### Finding the biaxial strain in the (001) plane that gives CuAg2Sn (P2_1/m) a chosen mean nearest-neighbour distance

My aim was to find the biaxial strain in the (001) plane for which the mean nearest-neighbour distance of CuAg2Sn (P2_1/m) comes to 2.7725 Å with an accuracy of 0.0010 Å. I did this with PET-MAD-S 1.6 in UPET 0.3.1. My calculations are limited to the settings 0, +1, +2 and +3 %.

I started at 0 % and got 2.7447 Å.

Because stretching a crystal usually moves its atoms apart, and my value was too low, I tried +1 % next and obtained 2.7530 Å.

The straight line through the two most recent points meets the target at about +3.3 %, so I chose +3 % as the nearest possible setting. This gave 2.7724 Å.

Since this lies within the tolerance, I took it as the final result and stopped.